On the share of Cd replaced by Zn required for a given mean nearest-neighbour distance of BaCd (CsCl type)

To find the share of Cd replaced by Zn at which BaCd (CsCl type) has a mean nearest-neighbour distance of 3.4783 Å (within 0.0070 Å), I ran a series of PBEsol calculations in VASP. No settings other than 0, 33.3, 66.7 and 100 % can be used for the runs.

At 100 %, the calculation gives 3.4484 Å. With the first run at the end of the available range giving a value that is too low, all remaining settings lie on one side of it. Of these, 66.7 % is tried next and gives 3.4824 Å. This agrees with 3.4783 Å within the tolerance, so no further runs are needed.